### Selection of a crystal by band gap from crystals that contain indium

Among 13 crystals that contain indium, one with a band gap of 1.5 eV, within 0.1 eV, was sought. Candidates were calculated one after another with SCAN in GPAW 26.7.0. All structures were taken from prior relaxations with PBEsol. The candidates and their known mean atomic masses are listed below.

| candidate | structure | mean atomic mass (u) |
|---|---|---|
| NbInO4 | C2/m | 45.3 |
| Li2InAu | F-43m | 81.4 |
| K2InAgF6 | Fm-3m | 41.5 |
| AlInO3 | R3 | 38.0 |
| InAg3 | Cu3Au type | 109.6 |
| LiInS2 | P3m1 | 46.5 |
| YGa2InO6 | R3 | 43.9 |
| Al5InAs6 | Pmm2 | 58.3 |
| AlIn2SbN2 | P3m1 | 67.7 |
| InAs | rock salt | 94.9 |
| Ga2InBi2P | P3m1 | 117.2 |
| Ga2In4As3P3 | Cm | 76.4 |
| LuInPd2 | Heusler | 125.7 |

The choice of candidates followed a trend seen in earlier results for crystals that contain indium: where the mean atomic mass was higher, the band gap was mostly smaller. The first candidate was InAs, with a calculated band gap of 0.0 eV. Too low. A lower mean atomic mass was sought, and Al5InAs6, at 58.3 u, gave 1.5 eV. This crystal met the target, so the search stopped here.